Reaching a chosen density in CdTe (zinc blende) by adjusting share of Te replaced by Se

For CdTe (zinc blende), we search for the share of Te replaced by Se that yields a density of 5.486 g/cm³, allowing a deviation of 0.009 g/cm³. Each trial is a calculation with PBE in GPAW 26.7.0. For this question we are restricted to runs at 0, 25, 50, 75 and 100 %.

We begin at 0 %, where the calculation yields 5.558 g/cm³.

The first run already used a setting at one end of the available range, and its value came out too high. Only settings on one side of it are therefore left to try, so the search moves on to 50 %, which gives 5.489 g/cm³.

This meets the target of 5.486 g/cm³ within the tolerance, and so the search is finished.